## Dependence of the minimum direct gap of BN (wurtzite) on the biaxial strain in the (0001) plane

The question here is which biaxial strain in the (0001) plane gives BN (wurtzite) a minimum direct gap of 9.91 eV, within 0.02 eV. It is answered by a series of HSE06@PBE calculations in GPAW. All structures had first been relaxed using PBE, and these calculations start from the relaxed geometries. Calculations are available only at the settings -0.75, 0, +0.75 and +1.5 %.

At +0.75 %, the first calculation yields 9.79 eV.

The first result falls short of the target. To learn which way the value changes, a second run is made at +1.5 %, and it yields 9.64 eV.

A straight line through the last two runs reaches the target at about +0.15 %. The nearest available setting is 0 %, which gives 9.91 eV.

This meets the target of 9.91 eV within the tolerance, and the search concludes after three runs.